Isotropic strain required for a target volume per atom in ZnS (wurtzite)

At which isotropic strain does the volume per atom of ZnS (wurtzite) come to 21.9 Å³, within 0.2 Å³? Calculations with PBE in the unnamed code answer this. Calculations can be run only at the following settings: -2.37, -1.36, 0, +1.38 and +2.93 %.

The search begins at 0 %. The result is 20.2 Å³.

The value so far is too low. Since a stretched lattice has more volume per atom, the next run moves to +2.93 %, which gives 22.0 Å³.

This meets the tolerance, and no further runs are needed.